## Screening crystals of space group P-4m2 by maximum zone-centre phonon frequency without LO shift

Among 13 crystals of space group P-4m2, we look for a maximum zone-centre phonon frequency without LO shift of 257.1 cm⁻¹, with a tolerance of 10.0 cm⁻¹. The maximum zone-centre phonon frequency without LO shift is calculated with PET-OMat-S+D3(BJ) in UPET, one crystal after another.

We already know the mean atomic mass of all candidates. It is listed here.

```
candidate   mean atomic mass (u)
Cd4TeS3                     84.2
AlGaIn2As4                  78.3
AlGaIn2P4                   56.3
HgICl                      121.0
GaIn5P6                     69.1
ZrTiCo2Bi2                 112.5
AlGaIn2Sb4                 101.7
ScInN2                      46.9
YInN2                       57.9
YScN2                       40.5
Al3CuP2Se2                  45.5
Hg2TeSe                    151.9
Al4AsP3                     34.5
```

In earlier results for crystals of space group P-4m2, a higher mean atomic mass usually came with a lower maximum zone-centre phonon frequency without LO shift. The search makes use of this.

For Al4AsP3, the first candidate, the maximum zone-centre phonon frequency without LO shift is 468.0 cm⁻¹. We need a lower value, so we choose Cd4TeS3 with its higher mean atomic mass of 84.2 u. It gives 273.0 cm⁻¹. The result is above the target. Next is AlGaIn2Sb4, with a higher mean atomic mass of 101.7 u, which gives 311.9 cm⁻¹. This goes against the rule of thumb, since AlGaIn2Sb4 moved away from the target. The mean atomic mass is clearly not the only factor, and the search goes on. Since the value is too high, we move to ZrTiCo2Bi2, which has a higher mean atomic mass (112.5 u). The result is 251.1 cm⁻¹. The search ends here, since this crystal is the one sought.